**Dependence of the density of Si2CO6 (C222) on the pressure**

Calculations with MACE-MPA-0+D3(BJ), performed in MACE 0.3.16, are used to find the pressure at which Si2CO6 (C222) has a density of 2.664 g/cm³, allowing a deviation of 0.005 g/cm³. Calculations are available only at the settings 0, 2.5, 5 and 7.5 GPa.

At 0 GPa, the first calculation yields 2.590 g/cm³. It is established that pressure raises the density. Since the value so far is too low, the search moved to 2.5 GPa, where the calculation gave 2.627 g/cm³. The last two results, joined by a straight line, point to about 5.0 GPa. Since the nearest available setting is 5 GPa, the next run is made there. It gives 2.664 g/cm³. This is close enough to the target of 2.664 g/cm³, and the search stops.